Which strain along [001] under uniaxial stress brings the Fermi velocity of TiWGe2 (Pmm2) to a set value

For TiWGe2 (Pmm2), the Fermi velocity is to be brought to 5.88 ×10⁵ m/s, within 0.01 ×10⁵ m/s, by choosing the strain along [001] under uniaxial stress. Calculations with PBEsol in VASP 6.6.1 at different settings settle the question. Here the available settings are -2.25, -1.5, -0.75 and 0 %, and results exist for no others.

We begin at 0 % and obtain 5.77 ×10⁵ m/s. We started at one end of the available settings, and the value there is too low. Only the settings on the opposite side can help, so the next run uses -0.75 % and yields 5.88 ×10⁵ m/s. This meets the target of 5.88 ×10⁵ m/s within the tolerance, which ends the search.